Among 13 crystals of two elements, one is wanted with an entropy at 298 K of 40.2 J/(K·mol of atoms), give or take 0.8 J/(K·mol of atoms). The entropy at 298 K comes from PBEsol calculations in Quantum ESPRESSO, run for one candidate at a time. Earlier calculations already give the mean nearest-neighbour distance for every candidate, as listed here.

| candidate | mean nearest-neighbour distance (Å) |
|---|---|
| Mo3Si (Pm-3n) | 2.500 |
| NaPb3 (Cu3Au type) | 3.426 |
| NiAs (NiAs type) | 2.423 |
| TiRh3 (Cu3Au type) | 2.688 |
| InP (zinc blende) | 2.543 |
| TiAl2 (Cmcm) | 2.720 |
| Au3Rh (Cu3Au type) | 2.832 |
| SrH2 (Pnma) | 2.447 |
| Na3As (P6_3/mmc) | 2.940 |
| Ta7W (Im-3m) | 2.823 |
| LiAl (Fd-3m) | 2.733 |
| SiSe2 (P4_12_12) | 2.275 |
| YAs (rock salt) | 2.875 |

Earlier results for crystals of two elements show that those with a larger mean nearest-neighbour distance mostly have a higher entropy at 298 K, which helps guide the choice. Starting with SiSe2, the calculation gives 34.2 J/(K·mol of atoms). The value falls short, so the search turns to SrH2, whose mean nearest-neighbour distance is larger at 2.447 Å. Its result is 15.8 J/(K·mol of atoms). With SrH2, the result went the wrong way. The mean nearest-neighbour distance alone does not decide the outcome, and the search carries on. Since the result is below the target, a crystal with a larger mean nearest-neighbour distance comes next. Na3As, at 2.940 Å, gives 39.8 J/(K·mol of atoms). The result falls within the tolerance, so this crystal is the answer and no more candidates need checking.